**Searching germanium vacancies in crystals that contain nitrogen for a chosen defect formation energy**

Our task is to find a crystal. It should have a defect formation energy of 8.386 eV, within 0.100 eV. The candidates are 11 germanium vacancies in crystals that contain nitrogen, and we calculate them one by one with MACE-MPA-0 in MACE 0.3.16.

For each candidate, the outward shift of the neighbours has been calculated before. These values are collected below.

| candidate | crystal structure | defect | mean outward shift of neighbours (Å) |
|---|---|---|---|
| SiGe4SnN8 | R3m | Ge vacancy (4-fold site), cell of 27 atoms | 0.1 |
| Ge3N4 | Fd-3m | Ge vacancy (6-fold site), cell of 27 atoms | 0.2 |
| HfSi2Ge2SnN8 | P1 | Ge vacancy (site 1 of 2), cell of 27 atoms | 0.4 |
| SiGe3Sn2N8 | C2/m | Ge vacancy (6-fold site), cell of 27 atoms | 0.1 |
| SiGe5N8 | Pm | Ge vacancy (site 4 of 5), cell of 41 atoms | 0.0 |
| Si2GeN4 | Cc | Ge vacancy, cell of 27 atoms | 0.1 |
| Si3Ge3N8 | Pm | Ge vacancy (site 2 of 3), cell of 27 atoms | -0.1 |
| ZnGeN2 | R-3m | Ge vacancy, cell of 27 atoms | 0.3 |
| Si3Ge2SnN8 | Pm | Ge vacancy (site 1 of 2), cell of 27 atoms | -0.2 |
| Ge2SiN4 | I-42d | Ge vacancy, cell of 27 atoms | 0.1 |
| Ge3Sn3N8 | P-6 | Ge vacancy, cell of 27 atoms | 0.5 |

We can use earlier results for germanium vacancies in crystals that contain nitrogen. In these, a larger outward shift of the neighbours usually comes with a lower defect formation energy. So the outward shift of the neighbours helps us choose. We start with the Ge vacancy in HfSi2Ge2SnN8. The calculation gives 4.770 eV. The result is below what we want. We turn to the Ge vacancy in SiGe5N8, which has a smaller outward shift of the neighbours of 0.0 Å. Its calculation gives 8.389 eV. This crystal is the one we wanted. The search ends after two runs.